Using PBE in SIESTA, we calculate the density of states near the Fermi level of 12 crystals that contain titanium one after the other until one of them comes within 0.1 states/eV per atom of 0.9 states/eV per atom. Earlier calculations provide the mean nearest-neighbour distance of every candidate, as summarized in the following table.

```
candidate  structure  mean nearest-neighbour distance (Å)
TiCoNiIr        Pmmm                                 2.61
Hf2TiC2N        P3m1                                 2.24
TiTaVSi6          P2                                 2.54
Ti4VC5          R-3m                                 2.14
ZrHfTiN3        P3m1                                 2.22
TiAlSb2O6       Pmm2                                 1.94
HfTi2WC4        C2/m                                 2.19
Ti3Ge3SnC         Cm                                 2.29
Ti2Co3Mo3       Amm2                                 2.55
TiMoN          I-4m2                                 2.10
TiVSi4          Amm2                                 2.49
HfTiC2        P4/mmm                                 2.25
```

In crystals that contain titanium, as earlier results show, the density of states near the Fermi level is mostly higher when the mean nearest-neighbour distance is larger. This served as our guide in the search.

First we calculate HfTiC2 and obtain 0.1 states/eV per atom. The result is below the target. We therefore pick TiCoNiIr, whose mean nearest-neighbour distance is larger at 2.61 Å, and obtain 0.9 states/eV per atom. This crystal therefore meets the requirement, which completes the search after two runs.